The aim was to find the biaxial strain in its plane that brings the mean nearest-neighbour distance of FeI2 (single layer) to 2.854 Å, within 0.001 Å. I calculated it with MACE-MPA-0 in MACE 0.3.16. I can only run the calculation at the following settings: 0, +0.5, +1 and +2 %.

At +2 %, the first run gives 2.876 Å. So far the value is too high. Since stretching a crystal usually moves its atoms apart, I moved to +1 %, which gives 2.865 Å. A straight line through the two latest runs points to about 0.00 %. The nearest available setting is 0 %, where I obtained 2.854 Å. The result meets the target of 2.854 Å within the tolerance, so the search ends after three runs.